The target is an elastic constant C44 of 46.47 GPa, within 1.00 GPa. The candidates are 12 crystals that contain antimony. They are calculated one after the other with PET-OMAD-S in UPET.

Earlier calculations give the mean nearest-neighbour distance for each candidate. The values are listed below.

| candidate | structure | mean nearest-neighbour distance (Å) |
|---|---|---|
| Al5Sb4P | R3m | 2.57 |
| In2BSb2P | I-4m2 | 2.45 |
| B4SbP3 | P-43m | 2.01 |
| In3CuSb2Te2 | P-4m2 | 2.72 |
| GaAlSb2 | R-3m | 2.84 |
| LaAgSb2 | P4/nmm | 3.02 |
| KZnSb | P6_3/mmc | 2.96 |
| AlIn3Sb3P | P3m1 | 2.67 |
| Al4SbAsP2 | P-42m | 2.44 |
| LaAuSb2 | P4/nmm | 3.03 |
| Mg3Sb2As4 | P-43m | 2.72 |
| AlGa2SbP2 | I-4m2 | 2.42 |

For crystals that contain antimony, mean nearest-neighbour distance and elastic constant C44 mostly move in opposite directions in earlier results. A larger mean nearest-neighbour distance thus points to a lower elastic constant C44. This rule is limited to crystals that contain antimony.

1. AlIn3Sb3P is calculated first and gives 19.54 GPa.
2. The value falls short. A smaller mean nearest-neighbour distance should help, so AlGa2SbP2 (2.42 Å) is next. It gives 46.26 GPa.

The result matches the target within the tolerance. The search ends with this crystal after two runs.